Using SevenNet 0.13.0 with SevenNet-l3i5, we determine the share of Se replaced by Te at which the mean nearest-neighbour distance of ZrSnSe3S (single layer) comes to 2.65 Å, allowing a tolerance of 0.01 Å. Runs are limited to 0, 33.3, 66.7 and 100 %, and no intermediate settings are available.

The initial calculation at 66.7 % yields 2.72 Å.

This is too high, and a single run does not show which way to go, so a second run is made at 33.3 %. It gives 2.68 Å.

From the last two runs, a linear estimate puts the target at roughly 8 %. The run at 0 %, the nearest available setting, gives 2.65 Å.

This agrees with the target of 2.65 Å within the tolerance, and the search ends after three runs.